The biaxial strain in the (010) plane is sought at which Ti4Mo4C5 (Cm) has a density of 6.63 g/cm³, to within 0.02 g/cm³. The density is calculated with r2SCAN using the unnamed plane-wave code. Runs can be performed at -1, 0, +1 and +2 %, and at no other setting.

The search starts at 0 %, with a result of 6.75 g/cm³. It is known that stretching a crystal usually lowers its density. As the value was too high, the search moved to +1 %, and the result was 6.66 g/cm³. The direction was correct but the step too small. Continuing to +2 % gives 6.57 g/cm³. The search ends without a match. The settings +1 % and +2 % are adjacent, and their results bracket the target of 6.63 g/cm³, yet both fall outside the tolerance. The closest result, 6.66 g/cm³, belongs to +1 %. A straight line between the two results meets the target at approximately +1.3 %.